### The biaxial strain in the (100) plane at which HfTi3O8 (P2/m) reaches a chosen minimum direct gap

At which biaxial strain in the (100) plane does HfTi3O8 (P2/m) have a minimum direct gap of 2.09 eV, within 0.01 eV? To find out, we run LDA calculations in VASP at several settings. Calculations are available only at -1.5, -1, -0.5 and 0 %, so the answer has to be chosen from among these settings.

A first calculation at 0 % yields 1.99 eV. We started at one end of the available settings, and the value there is too low. Only the settings on the opposite side can help, so the next run uses -0.5 % and yields 2.01 eV. We are closer but not yet there, so the next run goes further, to -1.5 %, and gives 2.10 eV. The result agrees with 2.09 eV to within the tolerance, and no further runs are needed.